Calculations with PBE in GPAW serve to locate the strain along [100] under uniaxial stress at which LaAlAu3Si (P2/m) reaches a density of 10.89 g/cm³, within 0.01 g/cm³. The available settings were limited to -4.5, -3, -1.5 and 0 %.

The search begins at 0 %, with a result of 10.83 g/cm³.

With the value too low, the choice of the next setting follows from the fact that stretching a crystal usually lowers its density. It is -1.5 %, with a result of 10.89 g/cm³. Here the target of 10.89 g/cm³ is met within the tolerance, after two runs in total.